At which biaxial strain in the (0001) plane does the minimum direct gap of Si3H (P-3m1) come to 1.22 eV, within 0.03 eV? Calculations with LDA in CP2K give the answer. Keep in mind that runs exist for -2, -1, 0, +1 and +2 % only.

The search begins with a run at 0 %. The result is 1.40 eV. Too high. Since one point says nothing about the direction, we make a second run at +2 %, which gives 1.09 eV. A linear estimate from the last two runs puts the target near +1.2 %. We use the closest available setting, +1 %, and get 1.24 eV. This meets the target within the tolerance. In total the search took three runs.